This entry records the search for a crystal, among 11 crystals that contain nickel, with a transverse speed of sound of 2.2 km/s, within 0.1 km/s. The transverse speed of sound is calculated with CHGNet 0.3.0 in the chgnet package, one candidate at a time.

Earlier calculations provide the mean nearest-neighbour distance for every candidate, as given in the following table.

```
candidate,structure,mean nearest-neighbour distance (Å)
Ba4FeNiO8,Pc,2.06
MgTi2NiO6,R3,1.91
InNi2AsO6,R3,1.94
NiCuO4,Imma,1.89
ZnFeNiO4,Imma,1.97
TiNiO3,R-3,1.92
ScNiBi,half-Heusler,2.71
ZrTiCoNiO6,R3,1.99
TiZn3NiSiO8,R3m,1.85
Ni3Si,Cu3Au type,2.47
La2NiSnO6,P2_1/c,2.16
```

In earlier results for crystals that contain nickel, those with a larger mean nearest-neighbour distance have, for the most part, a lower transverse speed of sound. The selection of candidates takes this into account.

The first candidate is MgTi2NiO6, whose transverse speed of sound comes out as 3.6 km/s. That is too high, so the next candidate has a larger mean nearest-neighbour distance: Ni3Si, at 2.47 Å. It gives 2.4 km/s. Too high, so ScNiBi is tried next, with a larger mean nearest-neighbour distance of 2.71 Å. Its result is 1.3 km/s. The search ends here without a match. Judging by the results obtained so far and by the rule that guided the search, the crystal sought should have a mean nearest-neighbour distance between 2.47 Å and 2.71 Å, yet none of the candidates not yet computed falls within that interval. The closest value found was that of Ni3Si, at 2.4 km/s.